# Searching among crystals that contain lead for a given volume per atom

Which of 12 crystals that contain lead has a volume per atom of 11.835 Å³, to within 0.800 Å³? The volume per atom is calculated with PBE in VASP 6.6.1, one candidate at a time.

Each candidate's mean atomic mass is available in advance, and the values are set out below.

```
candidate             mean atomic mass (u)
Fe3Pb (Fm-3m)                           94
GePbBiP (R3m)                          130
ZnAg2PbS4 (I-42m)                       77
Ge3Sn4Pb (P3m1)                        112
Si3PbC4 (P3m1)                          42
Ba3Ti2PbO9 (Cmmm)                       57
Ag2SnPbSe4 (I-4)                       107
Pb4AsTe2Br (P-1)                       155
Si3Pb2C5 (Cm)                           56
Sn2Pb2Te3Se (P4/mmm)                   139
SrPb3Se4 (Pm-3m)                       128
HfNbPb2O6 (I4/m)                        78
```

We are guided by earlier results for crystals that contain lead: within this group, a higher mean atomic mass mostly goes with a larger volume per atom.

1. The search opens with Pb4AsTe2Br, which gives 33.764 Å³.
2. To bring the value down, we move to ZnAg2PbS4, whose mean atomic mass of 77 u is lower. Its result is 24.358 Å³.
3. The result is above the target. The next candidate should have a lower mean atomic mass, and Si3Pb2C5, at 56 u, gives 13.324 Å³.
4. Since the value is too high, we choose Si3PbC4, with a lower mean atomic mass of 42 u, and obtain 12.336 Å³.

This is the crystal we were looking for, so the search ends here.